Calculations with PBE in CP2K are made for one candidate after another, to find which of 13 crystals of two elements has a minimum direct gap of 3.35 eV within 0.20 eV. Structural relaxation had been carried out earlier with PBEsol, not with the method of these calculations. Known values of the mean atomic mass for the candidates are as follows.

```
candidate         mean atomic mass (u)
Zr3N4 (I-43d)                       47
SnO2 (P4_2/mnm)                     50
SiGe (Imm2)                         50
Li3Bi (P6_3/mmc)                    57
GeO2 (P6_3/mmc)                     35
SiGe4 (Imma)                        64
SiO2 (I4/mmm)                       20
SiO2 (P6_3/mmc)                     20
TiO2 (P6_3/mmc)                     27
Hf3N4 (I-43d)                       84
GaCl2 (Pnna)                        47
Au2S (Pn-3m)                       142
SnO2 (P6_3/mmc)                     50
```

The choice is guided by earlier results for crystals of two elements: in these, a higher mean atomic mass mostly accompanies a smaller minimum direct gap.

1. Starting with SiGe, the result is 0.52 eV.
2. As the value is below the target, SiO2 (I4/mmm) is tried next, having a lower mean atomic mass (20 u). It yields 5.37 eV.
3. From a straight line through the last two points, a mean atomic mass of about 32 u is expected to meet the target. GeO2 comes closest at 35 u and gives 2.44 eV.
4. A straight line through the last two results puts the target at a mean atomic mass of about 30 u. Of the candidates left, TiO2 comes nearest (27 u), and it gives 3.33 eV.

With the target at 3.35 eV, this result is close enough, and the search concludes with this crystal.